The aim is to find the number of layers at which the ionisation energy of PbI2 (Cmce) reaches 6.33 eV, to within 0.01 eV. This is determined from calculations with rev-vdW-DF2 in VASP. Runs can be carried out at 1, 2, 3 and 4 layers, and nowhere in between.

Starting at 1 layer, the result is 6.51 eV. A value above the target from the first run, taken at an end of the range, leaves only one direction open. Next in that direction is 2 layers, with a result of 6.38 eV. This moved towards the target but fell short. A run further on, at 4 layers, gives 6.30 eV. Between 2 layers and 4 layers the value must pass the target. At 3 layers, in between, the result is 6.33 eV. The result is within the tolerance, and no further runs are needed.

Below is the full set of runs, listed in the order performed.

```
layers,ionisation energy (eV)
1,6.51
2,6.38
4,6.30
3,6.33
```